We sought, among 9 crystals that contain aluminium, a crystal with a formation energy of −1.0621 eV/atom to within 0.0300 eV/atom. Candidates were calculated one after another with PET-OMat-S using UPET 0.3.1.

For each candidate, the mean nearest-neighbour distance is already available from earlier calculations and is given in the table below.

```
candidate	mean nearest-neighbour distance (Å)
AlGa2Ag3S6 (P31m)	2.4377
Al4NiCuIr2 (Cmmm)	2.5511
YAl2InN4 (Pm)	1.9724
Sc6Al3Ga2InN12 (P-1)	2.1496
Al2InN3 (I4/mmm)	2.0306
Al5GaAs5P (Pmm2)	2.4503
ScAl3GaInN6 (Cm)	1.9432
Zn4AlGa7 (Amm2)	2.6292
Al3InB2P6 (Cm)	2.1714
```

Among crystals that contain aluminium, a larger mean nearest-neighbour distance has mostly been found together with a higher formation energy in earlier results, and the selection of candidates was guided accordingly. For Al3InB2P6, the first candidate, the calculation yields −0.2921 eV/atom. The value lies above the target. The next candidate, ScAl3GaInN6, has a smaller mean nearest-neighbour distance of 1.9432 Å and gives −1.0433 eV/atom. With the tolerance met, this crystal is identified as the one sought.